It was to be found which of 8 crystals of three elements reaches a degree of spin polarisation near the Fermi level of 14.47 %, within 3.00 %. For this, the candidates were calculated one at a time with rSCAN, using GPAW. The following table lists the mean atomic mass of each candidate, as already known:

```
candidate,structure,mean atomic mass (u)
NiRh2Sn,Heusler,96
MnRh2Sn,Heusler,95
NbMnRu2,Heusler,87
NiMoSi,half-Heusler,61
TiSnH6,Fm-3m,22
VNiSi,half-Heusler,46
NiReBi,half-Heusler,151
NiReGe,half-Heusler,106
```

Earlier results for crystals of three elements show that those with a higher mean atomic mass mostly have a lower degree of spin polarisation near the Fermi level, and this was used to guide the choice of candidates.

1. For NiRh2Sn, the first candidate, the degree of spin polarisation near the Fermi level came out as 83.59 %.
2. The result exceeded the target, and NiReBi, whose mean atomic mass was 151 u, was chosen for its higher mean atomic mass. It gave 12.63 %.

The tolerance is met, so this is the crystal that was being looked for.